### Screening crystals of three elements for a target Drude plasma energy

Calculations with PBEsol in the unnamed code were made, one candidate at a time, to find which of 10 crystals of three elements reached a Drude plasma energy of 4.30 eV, within 0.20 eV.

The Fermi velocity of each candidate was already known from earlier calculations and is listed below.

```
candidate     structure  mean Fermi velocity (×10⁵ m/s)
MoGeC2              R3m                           3.310
Hf2AlCu          P4/mmm                           3.907
LiInSn     half-Heusler                          11.308
ZrNbC2            P-3m1                           5.027
Ta2CuRh          I4/mmm                           4.555
TiIn2Ag            P3m1                           2.668
TaW2Mo          Heusler                           7.877
TiTaRe2            P4mm                           5.546
TaVC2              R-3m                           4.979
Sc2GeSe            R-3m                           5.108
```

In selecting candidates, I relied on the trend found earlier for crystals of three elements: those with a higher Fermi velocity mostly showed a higher Drude plasma energy.

1. The calculation for TaW2Mo, the first candidate, gave 7.28 eV.
2. The result was too high. A candidate with a lower Fermi velocity was therefore chosen, Hf2AlCu at 3.907 ×10⁵ m/s, and it gave 4.23 eV.

This crystal therefore matched the target of 4.30 eV, and the search was complete after two runs.